### Finding the biaxial strain in the (001) plane that gives GeSnSeS3 (Ima2) the wanted density

We look for the biaxial strain in the (001) plane that gives GeSnSeS3 (Ima2) a density of 4.384 g/cm³, within 0.020 g/cm³, using r2SCAN calculations in GPAW. The settings that can be run are -1.5, 0, +1.5 and +3 %, and nothing in between.

At 0 %, the first run gives 4.494 g/cm³. So far the result is too high, and it is known that stretching a crystal usually lowers its density. The search therefore continues with +1.5 % and obtains 4.390 g/cm³. With this, the result is within the tolerance and we stop after two runs.